The question for Sc3Al2InN6 (C2/m) is at which biaxial strain in the (001) plane its volume per atom reaches 10.6 Å³, within 0.1 Å³. I am answering it with PBEsol calculations in the unnamed plane-wave code. For this question I am limited to the settings -1.5, 0, +1.5 and +3 %, and I cannot place runs between them.

At −1.5 % I get 10.3 Å³. The value so far was too low. Since stretching a crystal usually gives it more volume, I moved to 0 %, on the side this points to, and obtained 10.6 Å³. That is close enough to the target of 10.6 Å³, and the search ends here.